We want the biaxial strain in the (010) plane at which Cu2Ag3AuSn2 (Pm) has a density of 10.580 g/cm³. A deviation of up to 0.020 g/cm³ is acceptable. The calculations use PBEsol in VASP. Only the settings -1.5, 0, +1.5 and +3 % are open to us.

The search starts at 0 %, which gives 10.842 g/cm³. So far the value is too high. We know that stretching a crystal usually lowers its density. The search therefore moves to +1.5 %. The result is 10.712 g/cm³. A straight line through the last two runs reaches the target at about +3.0 %. The nearest available setting is +3 %. It gives 10.589 g/cm³. That result is close enough to the target of 10.580 g/cm³. The search stops here.

Here is the full list of runs, in the order in which they were made.

| strain (%) | density (g/cm³) |
|---|---|
| 0 | 10.842 |
| 1.5 | 10.712 |
| 3 | 10.589 |